**Screening films that contain molybdenum for a set value of surface energy**

Using PBE in Quantum ESPRESSO 7.5, we calculate the surface energy of 13 films that contain molybdenum one by one until one reaches 1.0 J/m² within 0.1 J/m². The table lists the mean nearest-neighbour distance of each candidate as obtained in earlier calculations.

```
candidate,crystal structure,film,mean nearest-neighbour distance (Å)
HfMoN2(11-20),P-6m2,5.5 Å,2.11
NbMo(100),Cmmm,4.8 Å,2.67
NbPd2MoSi2(100),Pmn2_1,5.6 Å,2.45
NiMo(001),P4/nmm,10.9 Å,2.51
HfMoP(10-10),P-62m,6.0 Å,2.56
TaW2Mo2(110),I4/mmm,9.0 Å,2.67
NbMoCN(11-20),P6_3mc,7.3 Å,2.11
Ba2ZnMoO6(110),Fm-3m,5.8 Å,2.07
MoSi(001),P2_13,4.9 Å,2.47
WMoSi4(100),C2/m,15.7 Å,2.58
WMo6(110),C2/m,13.0 Å,2.64
Zr3MoN4(11-20),P-6m2,6.2 Å,2.12
WMo3(110),P4/mmm,9.0 Å,2.67
```

Earlier results for films that contain molybdenum show that those with a larger mean nearest-neighbour distance mostly have a higher surface energy. This guides the choice.

Ba2ZnMoO6(110) comes first and gives 0.7 J/m².

The result is below the target, so the next candidate has a larger mean nearest-neighbour distance. Zr3MoN4(11-20), at 2.12 Å, gives 1.8 J/m².

Above target. The next candidate, HfMoN2(11-20), has a smaller mean nearest-neighbour distance of 2.11 Å and gives 1.0 J/m².

With the target, 1.0 J/m², met, this is the crystal sought. The search ends after three runs.